**Al4CuRh (Cmmm): the pressure needed for a target mean nearest-neighbour distance**

At which pressure does the mean nearest-neighbour distance of Al4CuRh (Cmmm) reach 2.4639 Å, within 0.0060 Å? PBEsol calculations in Quantum ESPRESSO answer this. Only the settings 0, 5, 10 and 15 GPa can be computed.

Run one, at 0 GPa: 2.5140 Å. The current value is too high, and pressure usually brings the atoms closer together. This points to 10 GPa as the next setting. It gives 2.4510 Å. The results at 0 GPa and 10 GPa bracket the target. A run at 5 GPa gives 2.4797 Å. No available setting reaches 2.4639 Å within tolerance. The target lies between the results for 5 GPa and 10 GPa, and 10 GPa is the closer, at 2.4510 Å. A linear estimate places the target at about 7.8 GPa.